Search among crystals of space group R3m that contain oxygen for a chosen formation energy

We searched 14 crystals of space group R3m that contain oxygen for one with a formation energy of −1.0210 eV/atom, to within 0.1000 eV/atom. Candidates were calculated one after the other with PBE in the unnamed code.

The following table lists the volume per atom of each candidate, taken from earlier calculations.

```
candidate	volume per atom (Å³)
In2CO	17.126
Na2V2S3O3	14.931
Zn2Al2CdO6	11.453
ZrTiPb2O6	13.866
Mg3AlGaO6	11.169
ZnAlInO4	11.587
CuAg3SO	20.585
ZrHf2SiO8	10.367
GaCuO2	12.522
Na2Nb2Te3O3	21.500
BaMgTi2O6	12.900
Al2CO	11.637
HgSiSnO	24.006
Mg2ZnCuO4	9.799
```

The choice is guided by earlier results for crystals of space group R3m that contain oxygen: those with a larger volume per atom mostly also have a higher formation energy.

For the first candidate, CuAg3SO, the calculation yields a formation energy of −0.1453 eV/atom. Since the result is too high, we moved to a smaller volume per atom and calculated In2CO (17.126 Å³), obtaining −0.0593 eV/atom. For In2CO, the value moved away from the target instead of toward it. Clearly the volume per atom is not the only factor, but the search goes on. Since the result is too high, we moved to a smaller volume per atom and calculated GaCuO2 (12.522 Å³), obtaining −1.0348 eV/atom. The search is complete: this is the crystal being looked for.